At what biaxial strain in the (001) plane does the volume per atom of KNO3 (Pnma) reach 13.799 Å³, within 0.020 Å³? To be settled by LDA calculations in SIESTA 5.4.2. Possible settings for the runs: 0, +1, +2 and +3 % only.

The first calculation, at 0 %, comes out at 13.451 Å³. The result is too low, and stretching a crystal usually gives it more volume. Moved to +2 % accordingly, which gives 13.693 Å³. From a linear estimate the target lies at about +2.9 %. The run at +3 %, as near as is available, gives 13.798 Å³. That meets the target of 13.799 Å³ within tolerance. No further runs needed.